Our goal is a crystal with a mean nearest-neighbour distance of 2.58 Å, allowing 0.03 Å either way. There are 10 crystals of three elements to choose from, and each calculation, done with PET-OMat-S in UPET 0.3.1, covers one of them.

To guide the choice, we use the mean atomic mass, which is known for all candidates:

| candidate | mean atomic mass (u) |
|---|---|
| Al6AsP5 (C222) | 32.64 |
| PdBiSb (P-1) | 145.72 |
| FeAgP (P-62m) | 64.90 |
| AlGaO3 (Cm) | 28.94 |
| AlIn3N4 (P6_3mc) | 53.43 |
| VNiSi (P-62m) | 45.91 |
| NiPdGe2 (P2_1/m) | 77.59 |
| OsAsP (P2/m) | 98.71 |
| Al10WMo (P321) | 45.80 |
| In4CoPd (P4/mmm) | 104.11 |

This trend holds for crystals of three elements in earlier results: a higher mean atomic mass mostly comes with a larger mean nearest-neighbour distance. It helps us decide which candidate to try.

We start with AlGaO3, which gives 1.84 Å. Since the result is too low, In4CoPd comes next. Its mean atomic mass of 104.11 u is higher. The calculation gives 2.71 Å. A linear estimate from the last two results suggests a mean atomic mass of roughly 92.88 u. We take OsAsP, whose mean atomic mass of 98.71 u is nearest, and get 2.41 Å. At this point the exercise has a clear outcome. Following the rule, the wanted crystal should have a mean atomic mass from 98.71 u to 104.11 u, but no untried candidate lies in that interval. Of the crystals we did compute, In4CoPd came nearest, with 2.71 Å. In all, the search took three runs.